Search over strain along [0001] under uniaxial stress for GaInAsP (R3m). Target band gap: 0.21 eV within 0.01 eV. Each run is an r2SCAN calculation in VASP. Calculations can be done for -0.75, 0, +0.75 and +1.5 % and for no other settings.

The first run is at 0 %. It gives 0.30 eV. The value lies above the target. A second run at +1.5 % should show the direction. It gives 0.21 eV. The value is within the tolerance. The target was 0.21 eV. Runs made: two runs.